# Screening crystals of three elements by effective electron mass

I look for an effective electron mass of 0.22 mₑ, within 0.03 mₑ, among 13 crystals of three elements. Each candidate is calculated separately with RPBE in VASP. All structures had been relaxed with PBE first.

Each candidate's minimum direct gap, taken from earlier calculations, is shown below.

```
candidate         minimum direct gap (eV)
Si3SnO8 (C2)                          3.6
LiBF4 (Cmcm)                          8.6
CuBF4 (Cmcm)                          2.3
NaBF4 (Cmcm)                          8.3
Si4PbC5 (R3m)                         1.0
HfCdO3 (Cm)                           2.3
NaReO4 (I4_1/a)                       3.8
AgReO4 (I4_1/a)                       2.5
SiGeO4 (P2_1)                         4.4
Hf2GeN4 (P2_1/m)                      1.5
SiGe5N8 (R-3m)                        2.1
SiPb2O4 (I4/mmm)                      2.2
ScInO3 (R3c)                          2.8
```

My choice follows earlier results for crystals of three elements, in which the effective electron mass is mostly larger where the minimum direct gap is larger.

1. Starting with Si3SnO8: 0.79 mₑ.
2. That is above the target. Next is SiGe5N8, with a smaller minimum direct gap of 2.1 eV. Result: 0.21 mₑ.

This crystal meets the target. Done after two runs.